### Screening sheets that contain sulfur for a target ionisation energy

Out of 10 sheets that contain sulfur, one is sought whose ionisation energy equals 5.83 eV within 0.05 eV. The ionisation energy is computed candidate by candidate with HSE06@PBE in GPAW. The geometries used here come from an earlier relaxation with PBE+D3(BJ).

For each candidate, earlier calculations provide the band gap. They are summarised below.

```
candidate                 form  band gap (eV)
AsPS3                 2 layers           2.72
Hf2Se3S           single layer           1.40
ZrS2                  3 layers           1.96
WMo2Se2S4         single layer           2.29
HfS2        parallel, S over S           2.01
Ga3SeS2           single layer           3.10
Li3AlGa2S6        single layer           3.81
Bi2Se2S               2 layers           0.88
NbS2Cl2           single layer           2.52
Sb4Se3S3              3 layers           0.48
```

In sheets that contain sulfur, the ionisation energy has mostly increased with the band gap in earlier results. The search relies on this tendency when choosing candidates.

The calculation begins with Sb4Se3S3 and yields 5.32 eV. Since the result is too low, a candidate with a larger band gap is chosen. Hf2Se3S has a band gap of 1.40 eV and gives 6.09 eV. Fitting a straight line through the last two results points to a band gap of about 1.09 eV. Bi2Se2S is the closest candidate left, at 0.88 eV, and gives 5.80 eV. This crystal meets the target of 5.83 eV within the tolerance. Three runs were needed in total.